A search of crystals that contain aluminium for a given longitudinal speed of sound

Which of the 13 crystals that contain aluminium has a longitudinal speed of sound of 3.899 km/s? A result within 0.100 km/s is accepted, and the longitudinal speed of sound is obtained for each candidate separately from PET-OMat-S calculations in UPET. The search is guided by the mean atomic mass, which is known for each candidate and given in the table below.

| candidate | structure | mean atomic mass (u) |
|---|---|---|
| Al2TlP3 | I-4m2 | 58.54 |
| Al2CuAg | P4/mmm | 56.34 |
| Al3Ga2As3N2 | Cm | 47.32 |
| Al2Co5Cu3 | Pm | 53.93 |
| Al2Mo | P6/mmm | 49.97 |
| Li2AlGa2Ge | P1 | 42.16 |
| Al4AsP2N | Pm | 32.35 |
| Al5NiPt | R3m | 55.53 |
| AlGaInSb3 | Imm2 | 96.13 |
| YAl2InN4 | Pm | 39.21 |
| TiAl6Mo | C2/m | 38.21 |
| AlNi2Cu | Pmm2 | 51.98 |
| SrAlGaS4 | P4/nbm | 44.65 |

For crystals that contain aluminium, earlier results indicate that the longitudinal speed of sound is mostly lower where the mean atomic mass is higher. This trend is used in choosing the next candidate. Al3Ga2As3N2 is calculated first. The result is 5.929 km/s. Since the result exceeds the target, the next candidate should have a higher mean atomic mass. Al2TlP3 is chosen (58.54 u), and 5.298 km/s is obtained. This is too high, so a crystal with a higher mean atomic mass is taken next: AlGaInSb3, whose mean atomic mass is 96.13 u. It gives 3.835 km/s. This crystal meets the target within the tolerance, and no further candidates are examined after three runs.